Worked exercise: screening crystals of three elements for a given minimum direct gap

We searched among 9 crystals of three elements for one with a minimum direct gap of 2.0 eV, within 0.1 eV, calculating the minimum direct gap of one candidate at a time with r2SCANh in the unnamed plane-wave code. The calculations started from structures that had been relaxed with r2SCAN.

The mean atomic mass of each candidate was already known and was listed in the table below.

```
candidate	mean atomic mass (u)
HfSi4C5 (I-4)	35.09
InAlN2 (P-4m2)	42.45
TaVO5 (P2_1/m)	44.56
YAl4N5 (C2/m)	26.69
MgTiO3 (R3c)	24.03
YGa4N5 (C2/m)	43.78
ScIn5N6 (P3m1)	58.59
Ge3Sn3N8 (R-3m)	49.01
BaTiO3 (cubic perovskite)	46.64
```

The choice was guided by earlier results for crystals of three elements: among them, a higher mean atomic mass mostly came with a smaller minimum direct gap.

A first run was made for BaTiO3, giving 3.1 eV. Being too high, the result led to the choice of ScIn5N6, a crystal with a higher mean atomic mass of 58.59 u, which yielded 1.1 eV. Since the value was below the target, the search moved to a lower mean atomic mass with Ge3Sn3N8, at 49.01 u, which gave 2.1 eV. This crystal fell within the tolerance, so the search was complete after three runs.